**Target effective hole mass: candidates among crystals of space group P3m1**

The task is to find an effective hole mass of 0.267 mₑ, within 0.030 mₑ, among 15 crystals of space group P3m1. Candidates are calculated one at a time using vdW-DF-cx in SIESTA.

Earlier calculations give the band gap of each candidate:

| candidate | band gap (eV) |
|---|---|
| ZnSiN2 | 0.736 |
| Hf3Se2S4 | 0.512 |
| Ga4TeSe3 | 0.479 |
| GaIn3Se3S | 0.328 |
| Ba3SiSe | 0.500 |
| MgZn3S4 | 2.345 |
| Ga3InSe3S | 0.556 |
| Mo2SeS3 | 0.742 |
| ScGe2SbTe5 | 0.379 |
| Ga6In2Te3Se5 | 0.301 |
| Mg2ZnCdO4 | 0.801 |
| MgZnSe2 | 1.746 |
| Zn6Se5S | 1.413 |
| MgZn3Te4 | 1.317 |
| GaAlN2 | 2.788 |

Earlier results for crystals of space group P3m1 show that those with a larger band gap mostly have a larger effective hole mass. This guides the choice of candidates.

The first candidate is MgZnSe2, and its effective hole mass comes out as 0.366 mₑ. This is too high, so the next candidate has a smaller band gap: Zn6Se5S, with 1.413 eV. It gives 0.299 mₑ. A straight line through the last two results puts the target at a band gap of about 1.254 eV. Of the remaining candidates, MgZn3Te4 comes nearest (1.317 eV), and it gives 0.255 mₑ. The result is close enough to 0.267 mₑ, and this crystal completes the search.